Which of 13 crystals of space group Fm-3m comes to a minimum direct gap of 2.7 eV, within 0.3 eV, was determined through successive PBEsol calculations in FLEUR MaX-R8.1, one candidate per run. The underlying structures are those obtained from an earlier relaxation with r2SCAN. For all candidates, the mean atomic mass is known beforehand, as shown below.

```
candidate   mean atomic mass (u)
Rb2AgBiCl6                  70.0
K2NaAlF6                    24.2
Rb2SiF6                     34.8
Na2LiScCl6                  31.1
Sr6BiSbN2                   88.4
Ba2TiPbO6                   62.6
Rb2TeCl6                    56.8
Tl2AgBiCl6                  93.8
Ba2ScTaO6                   59.7
Sr2ZrHfO6                   54.1
K3Bi                        81.6
TiSnCl6                     47.4
Cs2GeH6                     38.3
```

The choice was guided by earlier results for crystals of space group Fm-3m, in which a higher mean atomic mass usually accompanied a smaller minimum direct gap. Starting with Ba2TiPbO6, the calculation gives a minimum direct gap of 1.6 eV. This is too low, so a crystal with a lower mean atomic mass is taken next: Sr2ZrHfO6, with a mean atomic mass of 54.1 u. It gives 3.5 eV. According to a linear estimate, the target corresponds to a mean atomic mass of about 57.7 u. The candidate closest to this among those left is Rb2TeCl6 (56.8 u), with a result of 2.7 eV. Its result meets the target of 2.7 eV within the tolerance, which identifies it as the crystal sought.